To find which of 10 crystals of space group R3m reaches an effective electron mass of 0.196 mₑ within 0.010 mₑ, the effective electron mass is calculated for one candidate after another with LDA in CP2K. Candidates and their minimum direct gap, from prior calculations:

```
candidate    minimum direct gap (eV)
Ga3InP4                         0.95
Mg6CdTe5Se2                     1.20
Cd5Se4S                         0.39
Al4GaAs5                        1.30
InPO3                           1.35
Bi2Te2S                         0.40
AlBN2                           3.97
Al4GaSb5                        0.73
Y2MgP2Br2                       1.08
Mg4TeSe3                        1.32
```

Earlier results for crystals of space group R3m show that those with a larger minimum direct gap mostly have a larger effective electron mass. This guides the choice.

1. First calculated: Mg6CdTe5Se2, at 0.155 mₑ.
2. This is too low, so the next candidate has a larger minimum direct gap: Mg4TeSe3, with 1.32 eV. It gives 0.168 mₑ.
3. The result falls short of the target. Next is a crystal with a larger minimum direct gap, InPO3 (1.35 eV), which gives 0.194 mₑ.

It matches the target of 0.196 mₑ. Search complete after three runs.